Which of 8 crystals of space group P2_1 has a Young's modulus of 147 GPa, within 8 GPa? We calculate the Young's modulus one candidate at a time with MACE-MPA-0 in MACE. From earlier calculations, the candidates have the following volumes per atom:

```
candidate  volume per atom (Å³)
Ru2SiPb                  16.635
NaAgGeS3                 24.622
Ru2SiGe                  13.947
CoReSi2                  12.413
Ru2SiSn                  15.464
TiNbO4                   10.692
SiGeS4                   25.069
FePdSi2                  12.212
```

Earlier results show that crystals of space group P2_1 with a larger volume per atom mostly have a lower Young's modulus. The selection follows this trend.

For FePdSi2, the first candidate, the Young's modulus is 213 GPa. The value is too high. Ru2SiSn, with a larger volume per atom (15.464 Å³), gives 205 GPa. This is too high, so a crystal with a larger volume per atom follows: Ru2SiPb (16.635 Å³), giving 143 GPa. The search stops here: this is the crystal sought.